Calculations with r2SCAN in VASP 6.6.1 search 16 crystals of two elements for a maximum zone-centre phonon frequency without LO shift of 615.5 cm⁻¹, within 30.0 cm⁻¹, one candidate at a time. The table below collects the mean nearest-neighbour distance of every candidate, taken from earlier calculations.

| candidate | mean nearest-neighbour distance (Å) |
|---|---|
| KI (CsCl type) | 3.72 |
| TaAl3 (I4/mmm) | 2.71 |
| TaSi (P6_3/mmc) | 2.48 |
| LaAu (Cmcm) | 3.16 |
| ZrC (rock salt) | 2.36 |
| TaAl (Cmmm) | 2.82 |
| BaSi2 (CdI2 type) | 2.73 |
| Pt2Si (antifluorite) | 2.47 |
| Cu3N (ReO3 type) | 1.90 |
| CaY (CsCl type) | 3.61 |
| BP (R-3m) | 1.87 |
| LuC2 (I4/mmm) | 1.66 |
| Si7C (Amm2) | 2.14 |
| HfRh3 (Cu3Au type) | 2.77 |
| LaIn3 (Cu3Au type) | 3.37 |
| HgO2 (Pa-3) | 1.78 |

The search draws on a trend among crystals of two elements: in earlier results, those with a larger mean nearest-neighbour distance mostly show a lower maximum zone-centre phonon frequency without LO shift.

First in line is Pt2Si, with a calculated maximum zone-centre phonon frequency without LO shift of 329.8 cm⁻¹.

To raise the result, the next candidate is Cu3N, whose mean nearest-neighbour distance of 1.90 Å is smaller. It gives 675.0 cm⁻¹.

To bring the result down, the next candidate is Si7C, whose mean nearest-neighbour distance of 2.14 Å is larger. It gives 629.6 cm⁻¹.

This meets the target of 615.5 cm⁻¹, so this crystal is the one sought.